Among 15 films with (110) faces, one with an ionisation energy of 3.973 eV, within 0.100 eV, was sought. Candidates were calculated one after another with r2SCAN+D3(BJ) in the unnamed plane-wave code.

The mean nearest-neighbour distance of each candidate was known from earlier calculations and is listed below.

```
candidate,crystal structure,film,mean nearest-neighbour distance (Å)
Sr2SnO4(110),Cmce,5.2 Å,2.1190
LiZnP(110),half-Heusler,10.2 Å,2.4097
GaN(110),–,"10 Å, Ga at the surface",1.9008
ZnO(110),P4_2/mnm,17.6 Å,1.9114
MgHgTe2(110),I-42d,9.1 Å,2.7544
Li2VO2F(110),C2/m,7.9 Å,1.9043
SrCaSbI(110),P4/mmm,6.6 Å,3.1885
GaAlP2(110),I-42d,5.8 Å,2.3287
Mg2V2O7(110),C2/m,5.0 Å,1.7588
ZnCN2(110),I-42d,9.3 Å,1.3923
Li2ClF(110),P4/mmm,7.1 Å,2.1177
AlGa2N3(110),–,"10 Å, Al at the surface",1.8723
Ga2InN3(110),–,"10 Å, In at the surface",1.9569
LaSO(110),Cmce,5.4 Å,2.1534
IrO2(110),I4_1/amd,5.5 Å,1.8641
```

The search drew on earlier results for films with (110) faces, in which a larger mean nearest-neighbour distance mostly coincided with a lower ionisation energy. First, ZnO(110) was calculated. Its ionisation energy came out as 6.064 eV. Above target, so the search moved to a larger mean nearest-neighbour distance: LiZnP(110) (2.4097 Å) gave 4.195 eV. Since the value exceeded the target, MgHgTe2(110) was chosen for its larger mean nearest-neighbour distance of 2.7544 Å. Its result was 5.615 eV. For MgHgTe2(110), the value went the wrong way despite the rule of thumb. The mean nearest-neighbour distance alone did not decide the outcome, and the search went on. Since the value exceeded the target, SrCaSbI(110) was chosen for its larger mean nearest-neighbour distance of 3.1885 Å. Its result was 4.036 eV. It matched 3.973 eV within the tolerance, which identified it as the crystal looked for. The search took four runs.